# Identification of a crystal of prescribed elastic constant C11 among crystals of two elements

Which of 11 crystals of two elements has an elastic constant C11 of 976 GPa, within 20 GPa? The elastic constant C11 is calculated with revPBE+D3(BJ) in CP2K, one candidate at a time.

Values of the mean nearest-neighbour distance are available for all candidates from earlier calculations. They are set out in the following table.

```
candidate    structure  mean nearest-neighbour distance (Å)
AlN          rock salt                               1.9992
AlN           wurtzite                               1.8738
LuB2            P6/mmm                               2.0923
Ag3Au       Cu3Au type                               2.8547
AlP          rock salt                               2.4764
Bi2Te3            R-3m                               3.0969
InTe          P6_3/mmc                               2.8202
BN            wurtzite                               1.5538
GaAs       zinc blende                               2.4485
Bi2Se3            R-3m                               2.8976
AlSb          wurtzite                               2.6421
```

Among crystals of two elements, those with a larger mean nearest-neighbour distance have mostly been found to have a lower elastic constant C11. The choice is guided accordingly.

The first candidate is InTe, and its elastic constant C11 comes out as 54 GPa. The value falls short of the target. Next, AlN (wurtzite) is chosen for its smaller mean nearest-neighbour distance (1.8738 Å), and 393 GPa is obtained. Since the result is too low, a smaller mean nearest-neighbour distance is required. The candidate BN (1.5538 Å) gives 971 GPa. This is the crystal that was sought, and the search ends after three runs.